Screening crystals of space group P2/m that contain palladium by bulk modulus

The task is to find, among 10 crystals of space group P2/m that contain palladium, one whose bulk modulus is 160.3 GPa within 1.0 GPa. The bulk modulus comes from EAM calculations in LAMMPS, run for one candidate at a time.

Earlier calculations give the volume per atom for every candidate, listed below.

```
candidate   volume per atom (Å³)
Ni2PdPt                    12.83
Fe3CoPd8                   13.78
Co2AgPd                    13.72
FeCo2Pd                    12.35
CoNi2Pd                    12.14
Fe2Ni8PdPt                 11.49
Fe3Co8Pd                   11.65
FeNiPdPt                   12.84
Co3Ni4Pd                   11.57
FeCoPd2                    13.24
```

The choice follows a trend seen in earlier results for crystals of space group P2/m that contain palladium: those with a larger volume per atom mostly have a higher bulk modulus as well. The first candidate is Fe3CoPd8, with a bulk modulus of 195.1 GPa. That is too high, so the next pick has a smaller volume per atom: Fe3Co8Pd, with 11.65 Å³. It gives 159.5 GPa. The value is acceptably close to 160.3 GPa, which makes this crystal the answer.